This section determines the biaxial strain in the (100) plane for which Y2PCl3 (P4/mmm) attains a density of 3.291 g/cm³, to within 0.010 g/cm³, using PBE calculations in SIESTA 5.4.2. The calculations are possible at the settings -4.5, -3, -1.5 and 0 % and at no others.

The first calculation, at 0 %, gives 3.200 g/cm³.

So far the value is too low. Since stretching a crystal usually lowers its density, the next setting should lie on the side that corrects this, and −3 % was chosen. It gave 3.380 g/cm³.

The last two runs define a straight line that crosses the target at about −1.5 %. Of the available settings, −1.5 % is closest, and it yields 3.288 g/cm³.

With this result the target of 3.291 g/cm³ is met within the tolerance, and the search ends.